Calculations with PET-OMAD-S in UPET 0.3.1 were used to find the share of N replaced by P at which GaN (zinc blende) has a mean nearest-neighbour distance of 2.1257 Å, within 0.0100 Å. The accessible settings are restricted to 0, 25, 50, 75 and 100 %.

We started at 50 % and obtained 2.0963 Å. Since one run alone gives no direction and the value was too low, a second run followed at 0 %. It yielded 1.9482 Å. Since the last step led away from the target, the next run was placed at 100 % in the opposite direction. It yielded 2.3548 Å. The runs at 50 % and 100 % enclose the target. The next run, at 75 %, gave 2.1513 Å. The search ends without a suitable setting. The neighbouring settings 50 % and 75 % bracket the target of 2.1257 Å. Both results lie outside the tolerance. The nearer result is 2.1513 Å, obtained at 75 %. Linear interpolation places the target at about 63 %.